Which of 12 crystals that contain tellurium has an elastic constant C12 of 43.05 GPa, within 1.00 GPa? The elastic constant C12 is calculated with LDA in SIESTA, one candidate at a time. The candidates and their formation energies, as obtained in earlier calculations:

```
candidate    structure  formation energy (eV/atom)
GaInTeSe         P-6m2                       -0.41
MoTeSe             R3m                       -0.45
TlCuTe2          I-42d                        0.02
Sc2Te2Se          R-3m                       -1.41
Al2TeSe          P-6m2                       -0.50
HfTe2        CdI2 type                       -0.82
ReTeS           P6_3mc                       -0.17
Sc2Te3            R-3m                       -1.24
Mg3Te2Se          P3m1                       -0.95
Ga2TeS            R-3m                       -0.36
PtTeSe            P3m1                       -0.31
ZnTe       zinc blende                       -0.25
```

In earlier results for crystals that contain tellurium, formation energies and elastic constants C12 mostly rise together: a higher formation energy, a higher elastic constant C12. The selection follows this trend.

1. The first candidate is Mg3Te2Se, with an elastic constant C12 of 32.80 GPa.
2. Below the target. Next is Al2TeSe, whose formation energy is higher at -0.50 eV/atom, with a result of 22.88 GPa.
3. The result for Al2TeSe moved away from the target, against the rule of thumb, so the formation energy is not all that matters. Since that is too low, TlCuTe2, with a higher formation energy of 0.02 eV/atom, is next. Result: 42.93 GPa.

This crystal matches the target value 43.05 GPa, so the search stops after three runs.